Finding the share of Ag replaced by Au that gave AlAgO2 (P6_3/mmc) a set lattice parameter a

Calculations with SevenNet-l3i5 in SevenNet were used to find the share of Ag replaced by Au that brought the lattice parameter a of AlAgO2 (P6_3/mmc) to 2.9200 Å, within 0.0010 Å. Settings available for the runs: 0, 25, 50, 75 and 100 %. Nothing in between could be run.

Started at 25 %. Result: 2.9222 Å.

Too high. With only one point the direction was not known, so a second run followed at 0 %, giving 2.9172 Å.

No setting met the target of 2.9200 Å. The neighbouring settings 0 % and 25 % bracketed it, but neither result was within the tolerance. The closest was 25 %, with 2.9222 Å. A straight line between the two results reached the target at about 14 %.